### Band gap screening across crystals that contain calcium

The task is to find which of 11 crystals that contain calcium has a band gap of 4.804 eV, within 0.200 eV. Single-candidate runs with AM05 in Elk 10.4.9 are used. Lattice parameters and atomic positions come from an earlier relaxation with PBEsol.

The following table gives the mean atomic mass, known beforehand, for every candidate.

| candidate | mean atomic mass (u) |
|---|---|
| CaCl2 (fluorite) | 37 |
| Ca3Zr3Sn2C2 (P-4m2) | 66 |
| Sr3CaSe4 (Pm-3m) | 77 |
| CaF2 (fluorite) | 26 |
| Sr2Ca2AsPBr2 (I4/mmm) | 65 |
| Ca3Ag3SbAsP (P-6) | 75 |
| SrCaAsI (Pmm2) | 82 |
| Ca2TiPbO6 (Fm-3m) | 43 |
| CaSe (rock salt) | 60 |
| SrCaPBr (P4/mmm) | 60 |
| Ca3Ag3Sb2As (P-62m) | 85 |

Earlier results for crystals that contain calcium show that those with a higher mean atomic mass mostly have a smaller band gap. This guides the choice of candidates.

1. First, SrCaAsI is calculated, giving 0.735 eV.
2. Too low. Moving to a lower mean atomic mass, Ca2TiPbO6 (43 u) is calculated next and gives 2.201 eV.
3. The result is too low. CaF2, with a lower mean atomic mass of 26 u, follows and gives 7.455 eV.
4. A straight line through the previous two results gives a mean atomic mass of about 35 u for the target. Next is CaCl2 (37 u), the nearest remaining, with 4.809 eV.

This is within the tolerance of the target, so this crystal is the one sought.